The question is at which biaxial strain in the (100) plane the volume per atom of TaPt3Se2S6 (P2/m) reaches 18.670 Å³, within 0.030 Å³. Calculations with PBE+D3(BJ) in VASP 6.6.1 answer it. Only the settings -2, -1, 0, +1 and +2 % are available for runs.

Run 1: 0 %. Result: 18.921 Å³. Status: the value is too high. Known relation: stretching a crystal usually gives it more volume. Next setting: -1 %. Result: 18.793 Å³. A linear estimate from the last two runs gives about -2.0 %. The closest setting available is -2 %. The run there gives 18.668 Å³. This value is within the tolerance around the target of 18.670 Å³. The search is complete after three runs.

Every run described above appears in the next table. The order matches the order of the calculations.

```
strain (%)  volume per atom (Å³)
0                         18.921
-1                        18.793
-2                        18.668
```